The target here is a lattice parameter c of 18.4409 Å for AlAgO2 (R-3m), accepted within 0.0100 Å. Runs at different values of the share of Al replaced by Ga are calculated with PBEsol in the unnamed plane-wave code until one meets it. Only the settings 0, 33.3, 66.7 and 100 % can be computed.

The starting point is 100 %, and the result there is 18.5221 Å.

With the first run at the edge of the available settings already too high, the search can only continue in one direction. It proceeds to 66.7 %, where the result is 18.4399 Å.

That is close enough to the target of 18.4409 Å, and the search stops after two runs.